We seek a crystal with a band gap of 9.7 eV, within 0.3 eV, among 12 crystals that contain silicon. Each candidate is calculated in turn with r2SCAN+D3(BJ), using the unnamed code.

For each candidate, earlier calculations provide the volume per atom. They are summarised below.

```
candidate   structure  volume per atom (Å³)
Ca2SiO4        I4/mmm                 10.45
SiS2        CdI2 type                 18.10
ZrSi3S8          C2/m                 19.40
SiH9C3Cl       P2_1/m                 10.84
Si2GeSn3N8         Cm                 10.88
Zr3SiS8         P-3m1                 21.66
Li2SiF6          P321                  9.46
ZrSiS4           P2/m                 20.55
HfSiO4       I4_1/amd                 10.71
ZrSi3S8         P-3m1                 19.35
ZrSi3S8          P2/m                 19.28
Sr2SiO4        I4/mmm                 11.86
```

For crystals that contain silicon, the band gap has mostly decreased as the volume per atom increased in earlier results. The choice of the next candidate follows this pattern.

First, ZrSi3S8 (C2/m) is examined. Its band gap is 0.5 eV. Too low a value calls for a smaller volume per atom. The candidate Li2SiF6, with 9.46 Å³, is calculated next and gives 9.7 eV. With this result the sought crystal is found. The search is complete.